At what pressure does the elastic constant C12 of AlAs (zinc blende) come to 65 GPa, within 1 GPa? I answered this with PBEsol calculations in Quantum ESPRESSO. The calculations were limited to the settings 0, 1.5, 3, 4.5 and 6 GPa. Any answer therefore refers to one of these values rather than to a point in between.

The first run, at 0 GPa, gives 54 GPa. The first run used the setting at one end of the available range, and the value it gave was too low. This meant that only the settings on one side of it were left to try, so the next run used 1.5 GPa, which gave 61 GPa. A linear estimate from the last two runs puts the target at roughly 2.4 GPa, so the next run was at 3 GPa, the closest setting available. It gives 67 GPa. No setting gave a result within the tolerance. The target of 65 GPa lies between the results for 1.5 GPa and 3 GPa, which are neighbouring settings, but neither is close enough. The nearer of the two is 3 GPa, with 67 GPa, and a straight line between the two results reaches the target at about 2.5 GPa.